Which of the 14 crystals of space group P4/mmm has a density of 11.428 g/cm³, to within 0.200 g/cm³? Calculations with r2SCAN in VASP answer this, taking one candidate at a time. Values of mean atomic mass, already known for all candidates, are as follows.

\begin{tabular}{lr}
\hline
candidate & mean atomic mass (u) \\
\hline
NbAlCu2 & 61.75 \\
AlCu & 45.26 \\
LaInN2 & 70.44 \\
Al3Rh & 45.96 \\
CsSnICl2 & 89.88 \\
LiAgO & 43.60 \\
Nb2Ru9Mo & 99.28 \\
CuAgBr2 & 82.81 \\
TiTaSn2O6 & 56.22 \\
ScP2S4I & 45.26 \\
KHf2InO6 & 60.69 \\
TiSnPb2O6 & 67.70 \\
Ca2Ti2O5 & 28.43 \\
NbP4 & 43.36 \\
\hline
\end{tabular}

Earlier results for crystals of space group P4/mmm show that those with a higher mean atomic mass mostly have a higher density. This guides the choice of the next candidate.

1. The first candidate is NbP4, with a density of 4.329 g/cm³.
2. The result falls short of the target. The next candidate has a higher mean atomic mass: Nb2Ru9Mo (99.28 u), giving 11.461 g/cm³.

With this result the crystal matches the target of 11.428 g/cm³ within the tolerance, and the search stops.